Searching films that contain yttrium for one with the wanted ionisation energy

To find a crystal with an ionisation energy of 7.05 eV (within 0.10 eV) among 11 films that contain yttrium, I ran HSE06@PBE calculations in GPAW 26.7.0, one candidate after another. The crystal structures themselves come from an earlier relaxation with r2SCAN.

Earlier calculations already give us the band gap for every candidate, listed here:

```
candidate	crystal structure	film	band gap (eV)
RbYS2(11-20)	R-3m	4.1 Å	4.021
NaYS2(11-20)	R-3m	8.0 Å	3.580
YAuO2(10-10)	P6_3/mmc	6.1 Å	3.767
YAsO4(001)	I4_1/a	8.4 Å	5.788
Y2HfO5(001)	Cmcm	5.4 Å	3.932
YTlS2(11-20)	R-3m	7.9 Å	2.519
YOF(100)	P4/nmm	7.6 Å	5.463
YAl2N3(100)	P2_1/m	11.1 Å	0.731
YClO(100)	P4/nmm	9.7 Å	5.728
YTeCl(11-20)	P6_3mc	4.2 Å	2.926
YN(001)	rock salt	17.2 Å	1.316
```

Within films that contain yttrium, earlier results point to a higher ionisation energy for those with a larger band gap in most cases, so I used that as a guide. NaYS2(11-20) was calculated first and gave an ionisation energy of 5.68 eV. That is too low, so the next candidate had a larger band gap: YOF(100), at 5.463 eV. It gave 6.56 eV. The value falls short, which calls for a larger band gap. YAsO4(001), with 5.788 eV, gave 8.68 eV. A straight line through the last two results puts the target at a band gap of about 5.538 eV. Of those left, YClO(100) comes nearest with 5.728 eV, and it gave 7.06 eV. So this is the crystal in question, and the search ended after four runs.